At which biaxial strain in the (110) plane does the strain normal to the plane of LaNi2 (cubic Laves) reach -0.557 %, within 0.100 %? We answer this with PBE calculations in VASP. The setting must come from the list -1, -0.5, +0.5 and +1 %, as these are the only values at which a run is possible.

We begin at -0.5 % and obtain 0.563 %. So far the value is too high. Given that a crystal that is stretched in a plane usually gets thinner across it, the search turns to +1 %, where the calculation yields -1.065 %. Drawing a straight line through the last two results, we expect the target at about +0.53 %. The nearest setting we can use is +0.5 %, which yields -0.539 %. Here the result reaches the target of -0.557 % within the tolerance, and the search ends.